The task is to find the biaxial strain in the (100) plane at which Ti6CN5 (C2/m) has a mean nearest-neighbour distance of 2.116 Å, give or take 0.001 Å. We use PBE in Quantum ESPRESSO and try one setting after another. Only 0, +0.75, +1.5 and +2.25 % are available as settings for the runs, and any answer must be chosen from among them.

At +2.25 %, the starting point of the search, the result is 2.129 Å.

Because the current value is too high, we need to push it the other way. Here a basic physical fact helps: stretching a crystal usually moves its atoms apart. Following it, we choose +1.5 % and obtain 2.123 Å.

The last two runs define a straight line that crosses the target at around +0.62 %. At +0.75 %, the closest setting to that, the result is 2.116 Å.

That result is close enough to the target, 2.116 Å, and the search ends after three runs.

Before moving on, let us collect the runs we have just described in one table, keeping the order in which they were done.

```
strain (%)  mean nearest-neighbour distance (Å)
2.25                                      2.129
1.5                                       2.123
0.75                                      2.116
```